### Finding the strain along [0001] under uniaxial stress that gives Mg2TiGeO6 (R3) a chosen uniaxial stress

For Mg2TiGeO6 (R3), we search for the strain along [0001] under uniaxial stress that gives a uniaxial stress of -2.58 GPa, within 0.20 GPa, using LDA as implemented in VASP 6.6.1. We compute this quantity only at -1, -0.5, +0.5 and +1 %.

The search begins at +0.5 %, which yields 1.25 GPa.
With the current value too high, we turn to -1 %, because more stretching needs more tensile stress. This run yields -2.49 GPa.
This run satisfies the tolerance and completes the search.